We seek the biaxial strain in the (0001) plane at which Sc2TiGeO6 (R3) has a mean nearest-neighbour distance of 1.9940 Å (tolerance 0.0010 Å). The mean nearest-neighbour distance is calculated with PET-OMAD-S+D3(BJ), using UPET 0.3.1. Restrict the search to -1, 0, +1 and +2 %, since these are the only settings at which runs can be carried out.

We start at -1 % and obtain 1.9776 Å.

The current result is too low. Given that stretching a crystal usually moves its atoms apart, +1 % is the sensible next choice, and it yields 1.9947 Å.

This falls within the tolerance, which ends the search.